# Locating the strain along [001] under uniaxial stress that gives NbAl3 (I4/mmm) a chosen mean nearest-neighbour distance

Target: a mean nearest-neighbour distance of 2.7182 Å for NbAl3 (I4/mmm), within 0.0006 Å. The setting varied is strain along [001] under uniaxial stress, and each run uses PW91 in ABINIT. The choice of setting is confined to 0, +1.2, +2.4 and +3.6 %.

The first run, at 0 %, gives 2.7262 Å. The first run used a setting at one end of the available range, and its value was too high. Only settings on one side therefore remain, and the next is +2.4 %, which gives 2.7181 Å.

That meets the target of 2.7182 Å within the tolerance, and the search stops after two runs. Interpolation between the runs puts exactly 2.7182 Å at about +2.37 %.